A search over the biaxial strain in the plane normal to [001] for a chosen shortest interatomic distance of CdS (zinc blende)

This search aims to find the biaxial strain in the plane normal to [001] at which CdS (zinc blende) attains a shortest interatomic distance of 2.550 Å, to within 0.001 Å, using r2SCAN calculations in the unnamed code. Runs were possible at 0, +0.5, +1, +1.5, +2.5 and +3 % and at no other settings, which limits the question to these points.

At 0 %, the initial run gives 2.545 Å. The value so far was too low. Because stretching a crystal usually moves its atoms apart, the next run used +1 %, which gave 2.550 Å. The value is therefore acceptable, and the search concludes after two runs in total.